The aim is to find, among 10 crystals of space group P-3m1 that contain oxygen, one whose volume per atom comes to 10.419 Å³, within 0.300 Å³. I ran r2SCAN+D3(BJ)-ATM in the unnamed plane-wave code for one candidate at a time.

The mean atomic mass of each candidate was already known. I list it below.

| candidate | mean atomic mass (u) |
|---|---|
| K2Al2Sb2O7 | 38 |
| Y2O3 | 45 |
| La2O3 | 65 |
| AlGaCu2O4 | 36 |
| ZnH2O2 | 20 |
| CdH2O2 | 29 |
| La2YAl3O9 | 39 |
| LaYO3 | 55 |
| Bi3Te2O | 150 |
| MgZnO2 | 30 |

The choice of candidates follows earlier results for crystals of space group P-3m1 that contain oxygen: there, those whose mean atomic mass is higher mostly have a volume per atom that is larger as well. First I calculated LaYO3 and got 14.884 Å³. Too high. I picked CdH2O2 next, with a lower mean atomic mass of 29 u, and obtained 9.806 Å³. From a linear estimate through the last two results, the target lies near a mean atomic mass of 32 u. The closest remaining candidate is MgZnO2, at 30 u. It gave 9.433 Å³. Against the rule of thumb, MgZnO2 took the value further from the target. The mean atomic mass evidently does not decide everything, but I continued the search. Since the result was too low, the next candidate needed a higher mean atomic mass. I chose AlGaCu2O4, with 36 u, and got 10.315 Å³. That matches the target of 10.419 Å³ within the tolerance, which makes this crystal the one sought. The search took four runs.